## Screening of arsenic-doped crystals for a target substitution energy

Among 11 arsenic-doped crystals, a crystal with a substitution energy of 0.37 eV within 0.09 eV is sought. The substitution energy is calculated for one candidate at a time, with rev-vdW-DF2 in VASP. The table below lists the change in volume per atom of each candidate, taken from earlier calculations.

| candidate | crystal structure | defect | change in volume (%) |
|---|---|---|---|
| Sb2Te2Se | P-1 | As-doped, cell of 30 atoms | -0.82 |
| SnBiSbSe4 | R3m | As-doped, cell of 28 atoms | -1.70 |
| Mo4Te7Se | P3m1 | As-doped, cell of 36 atoms | -1.48 |
| ZrHfS4 | P-3m1 | As-doped, cell of 24 atoms | -0.60 |
| WMoSeS3 | R3m | As-doped, −1.5% biaxial strain in the (0001) plane, cell of 24 atoms | -0.29 |
| Ge2SnTe2Se | P3m1 | As-doped, cell of 24 atoms | -1.49 |
| TiWTe4 | P-6m2 | As-doped, cell of 24 atoms | -1.34 |
| SnSb2Te2Se2 | R3m | As-doped, cell of 28 atoms | -2.32 |
| WMo3S8 | Pmm2 | As-doped, cell of 24 atoms | -0.17 |
| Hf2SeS3 | P3m1 | As-doped, cell of 24 atoms | -0.91 |
| Ga2SeS | R3m | As-doped, cell of 32 atoms | -0.25 |

Earlier results for arsenic-doped crystals show that those with a larger change in volume per atom mostly have a higher substitution energy. For arsenic-doped crystals, this is used to guide the choice. The search starts with As-doped Ge2SnTe2Se, which gives 0.86 eV. With the result too high, As-doped SnBiSbSe4 is calculated next, as its change in volume per atom of -1.70 % is smaller. The value obtained is 0.92 eV. The value obtained for As-doped SnBiSbSe4 moved in the wrong direction, so the change in volume per atom alone does not decide the outcome. Further candidates are calculated. A smaller change in volume per atom is sought because the last value is too high. The candidate As-doped SnSb2Te2Se2 (-2.32 %) is taken and gives 0.40 eV. The crystal sought is thereby found, and no further candidates are examined.